For ScSe (rock salt), the strain along [111] under uniaxial stress is sought at which the volume per atom comes to 19.73 Å³, with a tolerance of 0.01 Å³. Each run uses PBEsol as implemented in ABINIT. The available runs are restricted to the settings 0, +0.8, +1.6 and +2.4 %.

The first run, at 0 %, gives 19.65 Å³. It is known that stretching a crystal usually gives it more volume. With the present value too low, the appropriate next setting is +1.6 %, and it gives 19.73 Å³. The result agrees with the target of 19.73 Å³ within the tolerance, so no further run is needed.